## Choosing from crystals that contain nickel on the basis of density

Which of 11 crystals that contain nickel has a density of 10.4 g/cm³, within 0.2 g/cm³? The density is calculated for one candidate at a time with PBE in VASP 6.6.1. Each candidate's mean atomic mass, known beforehand, is given in the table below.

```
candidate            mean atomic mass (u)
Fe4NiPdPt2B4 (Amm2)                    68
V4Ni4Si3Pb (P-43m)                     61
Co4Ni2Cu5Pt (Pmm2)                     72
Co3Ni2Si10 (Immm)                      38
Zr3HfNi7Ge6 (R-3m)                     76
LaNi2BO6 (R32)                         36
CoNiPd2O4 (C2/m)                       49
Zr2Ni (I4/mcm)                         80
MnCo2Ni (Pmm2)                         58
Ni2IrSi6 (P-3m1)                       53
Co3Ni2Pd5 (P3m1)                       83
```

The choice is guided by earlier results for crystals that contain nickel, in which a higher mean atomic mass is mostly accompanied by a higher density.

Starting with V4Ni4Si3Pb, one obtains 6.8 g/cm³. The result falls short of the target. The next candidate is therefore Co3Ni2Pd5, whose mean atomic mass is higher at 83 u, and it yields 10.3 g/cm³. That result is within the tolerance, and this crystal is therefore the one sought.